# The lattice parameter c of TiCl4 (C2/c) as a function of share of Cl replaced by Br

Calculations with PBE+D3(BJ) in VASP are used to answer one question: at which share of Cl replaced by Br does TiCl4 (C2/c) reach a lattice parameter c of 6.1532 Å, within 0.0200 Å? Not every setting can be computed. The runs are limited to 0, 25, 50, 75 and 100 %.

The search begins at 50 %, and this run gives 6.0949 Å. We are below the target so far. To learn which way to go, we calculate at 75 % as well, which gives 6.1457 Å. The result lies within the tolerance, so no further runs are needed.